### Density of B13C2 (R-3m) as a function of biaxial strain in the (10-10) plane

The question is at which biaxial strain in the (10-10) plane the density of B13C2 (R-3m) comes to 2.486 g/cm³ to within 0.006 g/cm³. It is answered by calculations with MACE-MPA-0 in MACE. Only the settings -1.5, -0.75, 0, +0.75 and +1.5 % are available for the calculations.

Starting at 0 %, the calculation yields 2.454 g/cm³.

At this stage the result is too low, and stretching a crystal usually lowers its density. Setting -0.75 % is therefore run next. It gives 2.483 g/cm³. That lies within the tolerance, and no further runs are needed.